Goal: a mean nearest-neighbour distance of 2.702 Å ± 0.001 Å for SiSn3 (P3m1), by varying the strain along [0001] under uniaxial stress. Calculations: PBE, CP2K 2026.2. Only the settings -2.25, -1.5, -0.75 and 0 % are available for runs.

Start at -2.25 %, which gives 2.690 Å. Value too low. Since stretching a crystal usually moves its atoms apart, next: -1.5 %, giving 2.696 Å.

The last two runs, joined by a straight line, point to about -0.75 %. At -0.75 %, the closest available, the result is 2.702 Å. This lies within the tolerance. Done after three runs.